For Ga2O3 (R-3c), the strain along [1-100] under uniaxial stress is changed until the uniaxial stress is 3.879 GPa, within 0.400 GPa. All runs are done with PBEsol in VASP 6.6.1. Only the values -1.5, -0.75, +0.75 and +1.5 % can be sampled in the calculations.

At -1.5 %, the first run gives -4.295 GPa. The value is too low at this point. We moved to -0.75 %, since more stretching needs more tensile stress. The new value is -2.083 GPa. A linear estimate from the last two runs puts the target near +1.27 %. The closest setting is +1.5 %. It gives 4.030 GPa. This is within the tolerance of the target. The search ends here.

For reference, every run is listed below in the order it was made.

```
strain (%)  uniaxial stress (GPa)
-1.5                       -4.295
-0.75                      -2.083
1.5                         4.030
```